Selection of films that contain indium by ionisation energy

Starting from 9 films that contain indium, candidates were calculated one by one with PBE+D3 in GPAW to find one with an ionisation energy of 5.54 eV, within 0.03 eV. Relaxed structures were taken from prior PBE calculations. For each candidate, the band gap from earlier calculations is given here.

| candidate | crystal structure | film | band gap (eV) |
|---|---|---|---|
| InCuSe2(110) | I-42d | 4.2 Å | 1.296 |
| Ga4In2AsP4N(100) | – | 8 Å, N at the surface | 0.971 |
| In2O3(0001) | R-3c | 4.9 Å | 1.148 |
| InBSbP(11-20) | P3m1 | 7.9 Å | 0.796 |
| GaInAsP(11-20) | P3m1 | 4.1 Å | 1.893 |
| AlInSbP(11-20) | P3m1 | 6.4 Å | 0.352 |
| InAs(110) | zinc blende | 10.9 Å | 0.640 |
| GaInAsN(11-20) | P3m1 | 7.4 Å | 0.317 |
| In3SbAsP(11-20) | P3m1 | 8.9 Å | 0.896 |

Candidates were chosen using a trend seen in earlier results for films that contain indium, where a larger band gap mostly came with a higher ionisation energy.

The search started from Ga4In2AsP4N(100), which gave 5.19 eV. Being too low, this pointed to a crystal with a larger band gap. The choice was InCuSe2(110), with 1.296 eV, and it gave 5.07 eV. Contrary to the rule of thumb, InCuSe2(110) took the value further from the target. The band gap alone did not decide the outcome, and the search went on. To raise the value, a larger band gap was needed. GaInAsP(11-20), with a band gap of 1.893 eV, came next and gave 5.55 eV. This was the crystal that had been looked for, and the search ended after three runs.